## Setting the maximum atomic spin moment of VCr2O6 (P4_2/mnm) by adjusting the thickness of a film with (001) faces

Which thickness of a film with (001) faces brings the maximum atomic spin moment of VCr2O6 (P4_2/mnm) to 2.171 μB, within 0.003 μB? PBEsol calculations in GPAW give the answer. Runs are possible only at 4.3, 8.6, 12.8 and 17.1 Å.

First run at 17.1 Å: 2.179 μB. Because the first run already sits at the end of the available range and its result is too high, the search continues on the one remaining side with 8.6 Å, which yields 2.169 μB. This is within tolerance of the target, so the search ends.